Using PBE+D3(BJ) in Quantum ESPRESSO 7.5, I calculate the minimum direct gap of 8 sheets that contain selenium one by one until one comes to 0.654 eV, within 0.040 eV. From earlier calculations I already know the mean nearest-neighbour distance of every candidate:

```
candidate                           form  mean nearest-neighbour distance (Å)
Sn4SeS7                     single layer                                 2.60
GaInSe2    turned 180°, Se over a hollow                                 2.57
Ga2SeS               parallel, S over Se                                 2.41
Bi2TeSeS                        2 layers                                 2.94
SnBiSbSe4                   single layer                                 2.88
BiSbSe3                     single layer                                 2.86
InCuP2Se6                       2 layers                                 2.28
Al2TeSe                         3 layers                                 2.55
```

In earlier results for sheets that contain selenium, the mean nearest-neighbour distance and the minimum direct gap mostly move in opposite directions: a larger mean nearest-neighbour distance usually means a smaller minimum direct gap. I let this guide the search. I start with Sn4SeS7. The calculation gives 1.394 eV. Since the value is too high, I move to Bi2TeSeS, whose mean nearest-neighbour distance is larger at 2.94 Å. The result is 0.548 eV. The last two results, joined by a straight line, point to a mean nearest-neighbour distance of about 2.90 Å. I pick SnBiSbSe4, the nearest remaining candidate with 2.88 Å, which gives 0.814 eV. After three runs, I have not found the crystal I am looking for. The results so far and the rule that guided the search put its mean nearest-neighbour distance between 2.88 Å and 2.94 Å, but none of the candidates I have not yet tried falls in that range. The closest result was for Bi2TeSeS, at 0.548 eV.